Question: for which strain along [110] under uniaxial stress is the volume per atom of SrHfO3 (I4/mcm) equal to 13.51 Å³, within 0.01 Å³? I settle it with calculations at the HSE06 level in VASP 6.6.1. For the calculations, I am limited to -1.5, -0.75, 0, +0.75 and +1.5 %.

At −0.75 % I obtain 13.49 Å³.

So far the value is too low. From physics, stretching a crystal usually gives it more volume. I therefore continue with 0 %, and the result is 13.55 Å³.

The results for −0.75 % and 0 % lie on either side of the target of 13.51 Å³, and there is no setting between them. Neither is within the tolerance. The closer one is −0.75 %, with 13.49 Å³. By linear interpolation the target corresponds to about −0.50 %.